The task is to find the biaxial strain in the (0001) plane at which the volume per atom of Pt2SnSe6 (P-3m1) reaches 22.643 Å³, within 0.003 Å³. We answer this with rev-vdW-DF2 calculations in Quantum ESPRESSO. Calculations are limited to this set: 0, +1, +2 and +3 %.

The first run, at +2 %, gives 22.635 Å³. It helps to remember that stretching a crystal usually gives it more volume. Our value is too low, so +3 % is the next setting on the right side, and it gives 22.642 Å³. This value is close enough to the target, and we stop after two runs.